# Tuning the phonon-limited electron mobility at 300 K along the stress of Zn2TeS (R3m) by strain along [0001] under uniaxial stress

We search for the strain along [0001] under uniaxial stress that brings the phonon-limited electron mobility at 300 K along the stress of Zn2TeS (R3m) to 492.7 cm²/(V s). The tolerance is 0.8 cm²/(V s). All runs use PBEsol in Quantum ESPRESSO. The mobility also draws on other calculations: HSE06 bands from VASP, and GGA electron–phonon couplings from Quantum ESPRESSO. The runs are limited to -1.5, -1, -0.5 and 0 %.

A run at 0 % comes first. It gives 513.2 cm²/(V s). The first run at an extreme setting gave a value that was too high. This leaves settings on one side only. We therefore try -0.5 %. The result is 502.9 cm²/(V s). Drawing a straight line through the last two results gives about -1.00 %. The nearest setting we can use is -1 %. There the value is 495.1 cm²/(V s). The direction was right, the step too short. So we continue to -1.5 %. The result is 493.1 cm²/(V s). This is within the tolerance of the target, 492.7 cm²/(V s). The search ends here, after four runs.